For TiMoTe4 (P-6m2), we look for the biaxial strain in the (0001) plane that gives an in-plane stress of 1.6 GPa within 0.3 GPa. Each run is a calculation with rev-vdW-DF2 in Quantum ESPRESSO 7.5. Calculations can be carried out only at the following settings: -3, -1.5, +1.5 and +3 %.

Starting at -1.5 %, the value comes out as -1.5 GPa. The value obtained so far is too low. Since more stretching needs more tensile stress, the next run uses +3 %, which gives 3.4 GPa. A straight line through the last two runs reaches the target at about +1.3 %. The nearest available setting is +1.5 %, which gives 1.7 GPa. This agrees with the target of 1.6 GPa within the tolerance, which concludes the search after three runs.

For reference, the following table summarises every run in the sequence in which it was performed.

| strain (%) | in-plane stress (GPa) |
|---|---|
| -1.5 | -1.5 |
| 3 | 3.4 |
| 1.5 | 1.7 |